Which share of Pd replaced by Pt gives Pd (fcc) a volume per atom of 14.601 Å³, within 0.030 Å³? Runs with PBEsol in SIESTA settle it. The search is limited to 0, 25, 50, 75 and 100 %, as runs at other settings are not possible.

The search starts at 0 %, with a result of 14.525 Å³.

Starting at the extreme setting left a value that is too low. Every remaining setting lies on one side. The next run uses 25 % and gives 14.596 Å³.

This is within the tolerance of the target, so the search ends.